# Finding a target ionisation energy among films that contain indium

Question for this entry: which of the 12 films that contain indium reaches an ionisation energy of 4.257 eV (within 0.030 eV)? Each candidate gets its own r2SCAN calculation in VASP 6.6.1.

Listing the band gap of each candidate, taken from calculations done before:

```
candidate          crystal structure    film  band gap (eV)
Al2InN3(110)                  Cmc2_1  14.7 Å          2.096
InBP2(11-20)                    P3m1   3.6 Å          1.097
InCuSe2(110)                   I-42d   4.1 Å          1.648
GaInAsN(11-20)                   R3m   3.6 Å          1.679
Al2InSb3(11-20)                 P3m1   8.9 Å          1.062
Ga2InP3(10-10)                P6_3mc   3.4 Å          2.267
Ga3In3Sb2As4(010)                 Cm  12.8 Å          0.774
InAlN2(11-20)                   P3m1   8.3 Å          1.113
NaInSe2(11-20)                  R-3m   7.9 Å          2.313
Al2GaInSb4(010)                   Cm   4.4 Å          1.474
ScInO3(11-20)                   P3m1  11.8 Å          2.618
ScInN2(010)                     C2/m   8.1 Å          0.179
```

Previous results for films that contain indium link a larger band gap with a higher ionisation energy in most cases, and I choose the next candidate with that in mind. For GaInAsN(11-20), the first candidate, the result is 5.456 eV. Above target. Next candidate: ScInN2(010), band gap 0.179 eV, which is smaller. It gives 4.254 eV. The result for ScInN2(010), 4.254 eV, is close enough to 4.257 eV. That took two runs.